**Which of the crystals that contain tantalum has the wanted volume per atom**

Using PET-OMAD-S in UPET 0.3.1, I went through 13 crystals that contain tantalum one at a time to find one with a volume per atom of 12.38 Å³, allowing 0.60 Å³.

The mean atomic mass of each candidate was already known and is listed below.

| candidate | structure | mean atomic mass (u) |
|---|---|---|
| Ta6VC7 | Immm | 87.19 |
| Ta3AlC | Pm-3m | 116.37 |
| ZrTa2C3 | Immm | 81.53 |
| TaMoN | I-4m2 | 96.97 |
| TaSi2 | P6_422 | 79.04 |
| TaNb2WP4 | R3m | 84.31 |
| Ta2NbC3 | Immm | 81.81 |
| Ta3Nb3Ge2 | R32 | 120.85 |
| TaNbCu6Te8 | P-42m | 104.75 |
| Ta3Pt5W2 | P4/mmm | 188.59 |
| HfTaVC3 | P-3m1 | 74.40 |
| TaV2MoC4 | C2/m | 53.35 |
| TaTe4 | P4/mcc | 138.27 |

For crystals that contain tantalum, a higher mean atomic mass had mostly gone with a larger volume per atom in earlier results. I chose candidates with that in mind.

The first candidate was TaV2MoC4, and its volume per atom came out as 9.69 Å³. The result was below the target, so the next candidate needed a higher mean atomic mass. I chose HfTaVC3 (74.40 u), which gave 10.59 Å³. A linear estimate from the previous two results put the target at a mean atomic mass near 116.27 u. Next was Ta3AlC, whose mean atomic mass of 116.37 u was the closest left, and it came out at 15.23 Å³. A straight line through the last two results put the target at a mean atomic mass of about 90.59 u. Of the crystals left, Ta6VC7 came nearest (87.19 u), and it gave 10.67 Å³. The last two points, on a straight line, pointed to a mean atomic mass of about 98.13 u. Among the remaining crystals, TaMoN with 96.97 u was closest. It gave 12.34 Å³. That matched the target of 12.38 Å³ within the tolerance, which made this crystal the answer.